The target is a density of 5.77 g/cm³ ± 0.02 g/cm³ for La2Ti3ZnO10 (I-4m2). The required pressure is found from PBE runs in Quantum ESPRESSO 7.5. The accessible settings are restricted to 0, 4, 8 and 12 GPa.

The run at 0 GPa returns 5.32 g/cm³. The current value is too low, and pressure raises the density. The search therefore moves to 8 GPa, with 5.63 g/cm³. A linear estimate from the last two runs points to about 11.6 GPa. We run the nearest setting, 12 GPa, and obtain 5.78 g/cm³. This meets the target of 5.77 g/cm³ within tolerance, ending the search after three runs.